This entry determines the pressure at which MgMn3Cd2Te6 (P4/mmm) attains a density of 6.595 g/cm³, within a tolerance of 0.020 g/cm³. The calculations use PBEsol and were run in GPAW. The available settings are restricted to 0, 1, 2 and 3 GPa, and no intermediate values can be computed.

A first calculation at 2 GPa yields 6.835 g/cm³. The value obtained so far is too high. Since pressure raises the density, the next run is made at 0 GPa, which gives 6.597 g/cm³. This value lies within the tolerance, so no further runs are needed.